This section asks which pressure gives RuO4 (C2/c) a volume per atom of 15.36 Å³, within 0.20 Å³. Each run is a rev-vdW-DF2 calculation in VASP. The calculations are limited to a fixed set of settings, namely 0, 2, 4, 6 and 8 GPa.

A first calculation at 2 GPa yields 13.70 Å³.

It is well established that pressure lowers the volume per atom. With the current value too low, the sensible next choice is 0 GPa, and it yields 15.30 Å³.

This meets the tolerance, and the search ends here, having taken two runs in total.